We look for the biaxial strain in the (0001) plane that brings the mean nearest-neighbour distance of MoP (WC type) to 2.4257 Å, within 0.0008 Å, using LDA calculations in Quantum ESPRESSO. Only the settings -2.25, -1.5, -0.75 and 0 % are available for calculation.

A first calculation at -0.75 % yields 2.4203 Å.

So far the result is too low, and physics points the way: stretching a crystal usually moves its atoms apart. The search therefore tries 0 % and obtains 2.4257 Å.

This one is within the tolerance, and the search finishes.